### The change in volume per atom as a selection criterion for zirconium-doped crystals

The change in volume per atom is to be calculated with PBEsol in VASP 6.6.1, one crystal at a time, until one of 10 zirconium-doped crystals is found with a value of 0.52 %, within 0.08 %.

Earlier calculations give the distance to the site's neighbours for every candidate, as the following table shows.

```
candidate,crystal structure,defect,mean distance to neighbours (Å)
TaNbC2,P3m1,"Zr-doped, cell of 48 atoms",2.2691
Hf3TiN4,Pmmm,"Zr-doped, cell of 32 atoms",2.2470
Hf3TiO8,I-42m,"Zr-doped, cell of 24 atoms",2.0499
LiNbO2,P6_3/mmc,"Zr-doped, cell of 32 atoms",2.1653
LiNbZnO4,P4_322,"Zr-doped, cell of 28 atoms",2.0934
LaMg3,Fm-3m,"Zr-doped, cell of 32 atoms",3.0507
LuH3O3,P6_3,"Zr-doped, cell of 28 atoms",2.4644
ScTaO4,I4_1md,"Zr-doped, cell of 36 atoms",2.0914
HfMo2,cubic Laves,"Zr-doped, cell of 24 atoms",3.1463
ScBiO3,R3c,"Zr-doped, cell of 30 atoms",2.1050
```

In earlier results for zirconium-doped crystals, those with a larger distance to the site's neighbours mostly had a smaller change in volume per atom. This trend is used to decide which candidate to try next.

We start with Zr-doped ScTaO4. Its change in volume per atom comes out as 1.17 %.

Since the value is too high, the next crystal should have a larger distance to the site's neighbours. The choice is Zr-doped TaNbC2, at 2.2691 Å, and it yields 0.55 %.

That is within the tolerance, so this is the crystal the search was meant to find.